# Finding the share of Zn replaced by Hg that gives ZnTe (zinc blende) a set volume per atom

For ZnTe (zinc blende), we search for the share of Zn replaced by Hg that brings the volume per atom to 30.23 Å³. A result within 0.30 Å³ counts as a match. The method is r2SCAN, and the program is the unnamed code. Only the following settings are possible for the runs: 0, 25, 50, 75 and 100 %.

At 50 %, the first run gives 31.84 Å³. This is above the target. We cannot yet tell which way to move. A second run at 0 % gives 28.57 Å³.

Fitting a straight line to the last two runs, we expect the target at about 25 %. We run at 25 %, as close as we can get. The result is 30.18 Å³. That is close enough to the target of 30.23 Å³. The search stops here.